We search for the strain along [0001] under uniaxial stress that gives W3Mo5N8 (P-6m2) a density of 11.921 g/cm³ within 0.009 g/cm³. The density is calculated with PBEsol in VASP. Only the settings -0.75, 0, +0.75 and +1.5 % are available for calculation.

Run 1 is at 0 % and gives 11.986 g/cm³. The last result was too high. The relevant physical fact is that stretching a crystal usually lowers its density. Accordingly, +0.75 % was chosen next. This run gave 11.940 g/cm³. The target has not yet been reached in this direction. The next run is at +1.5 % and gives 11.894 g/cm³. The search stops at the neighbouring settings +0.75 % and +1.5 %. The target of 11.921 g/cm³ lies between the two results. Neither of them is within the tolerance. We report +0.75 % as the closest, with 11.940 g/cm³. A straight-line estimate between the two gives about +1.06 %.

All runs described above are collected in the following table in chronological order.

| strain (%) | density (g/cm³) |
|---|---|
| 0 | 11.986 |
| 0.75 | 11.940 |
| 1.5 | 11.894 |